This section looks for one among 11 crystals that contain antimony with a mean nearest-neighbour distance of 3.043 Å, within 0.030 Å. Candidates are calculated one at a time with PBEsol in the unnamed code. The candidates and their known values of mean atomic mass are shown below.

| candidate | structure | mean atomic mass (u) |
|---|---|---|
| Al2GaBSb2As2 | Cm | 66.0 |
| Ga2SbN | P3m1 | 68.8 |
| Al2Ga2Sb2PN | P2 | 60.2 |
| Al6Sb3AsP2 | P31m | 55.3 |
| Al2Ga2InSb5 | R3m | 91.7 |
| Ga7Sb2As2P3 | R3m | 69.6 |
| Mg6PdSb | Amm2 | 46.8 |
| SnSb | Pmma | 120.2 |
| In6SbAs3P2 | Pm | 91.4 |
| BaSr3Sb2O | I4mm | 94.2 |
| Ca2AgAuSb4 | P-4m2 | 109.0 |

Earlier work on crystals that contain antimony gives a rule. A higher mean atomic mass mostly means a larger mean nearest-neighbour distance. The search follows this rule.

The search begins with Al2Ga2Sb2PN, which gives 2.206 Å. This falls short of the target. The next crystal, SnSb, has a higher mean atomic mass of 120.2 u. Its result is 3.045 Å. The value is close enough to 3.043 Å. This crystal is therefore the answer.